## Finding a crystal with a given volume per atom among crystals of space group Cm

Among 12 crystals of space group Cm, the one with a volume per atom of 25.39 Å³ is to be found, to within 0.40 Å³. The candidates are calculated one at a time in the unnamed code with PBE+D3(BJ). The mean atomic mass of each candidate is already known and is listed in the following table.

```
candidate      mean atomic mass (u)
Sb4Te3S3                      96.60
TiVW2Te3S5                    84.13
ZrHf3Te3Se3S2                109.21
In6TeSe3S2                    93.13
TiPdMoS6                      49.18
W2SeS3                        90.47
NbMoSe4                       84.12
HfSn2SeS5                     72.80
W2MoTe3Se3                   120.37
Re2Mo2Se3S5                   80.13
NbW2Se3S3                     88.19
ZrHfTaSe6                    102.72
```

In earlier results for crystals of space group Cm, crystals with a higher mean atomic mass mostly showed a larger volume per atom. Candidates are therefore picked with this trend in mind.

To begin with, the volume per atom of NbW2Se3S3 is calculated. It is 18.85 Å³. A higher mean atomic mass should bring the value up, so ZrHf3Te3Se3S2 is chosen, with 109.21 u. Its result is 25.55 Å³. This crystal is therefore the one that was looked for, and the search is complete.